At which biaxial strain in the (001) plane does the Fermi velocity of Al2CoRu (P4/mmm) reach 4.134 ×10⁵ m/s, within 0.020 ×10⁵ m/s? Calculations with PBEsol in FLEUR MaX-R8.1 should answer this. Before the calculations, each structure was relaxed with r2SCAN. The choice is limited to -2.4, -1.6, -0.8 and 0 %. Settings in between can't be run.

At 0 %, the result is 3.867 ×10⁵ m/s.

We started at the end of the range, and the result came out too low. That leaves settings on one side only. Next is -0.8 %, which gives 4.007 ×10⁵ m/s.

The linear estimate from the last two runs is about -1.53 %. The closest available setting is -1.6 %, and it gives 4.147 ×10⁵ m/s.

This meets the target, and we stop.